# Pressure needed for a chosen volume per atom in VCoSe4 (Cmmm)

The volume per atom of VCoSe4 (Cmmm) should come to 18.2 Å³, give or take 0.1 Å³. We vary the pressure and compute the volume per atom with PET-MAD-S 1.6 in UPET. The available settings are 0, 2.5, 5, 7.5 and 10 GPa. No other settings can be run.

Starting at 0 GPa yields 19.1 Å³. The current value is too high, and pressure lowers the volume per atom. We therefore try 5 GPa and get 18.2 Å³. The value is close enough. The search ends after two runs.